Finding the share of Al replaced by Ga that gives Al2AsP (P-4m2) the density we want

Here is how I looked for the share of Al replaced by Ga that brings the density of Al2AsP (P-4m2) to 3.988 g/cm³, within 0.090 g/cm³. All runs used PET-MAD-S 1.6+D3(BJ) in UPET. Keep in mind that the calculations can only be done at 0, 25, 50, 75 and 100 %.

I started at 25 %, which gave 3.526 g/cm³.

The value was below the target, so I added a run at 50 % to see the direction. That gave 3.951 g/cm³.

With 3.951 g/cm³ at 50 %, the target of 3.988 g/cm³ is reached, in two runs altogether.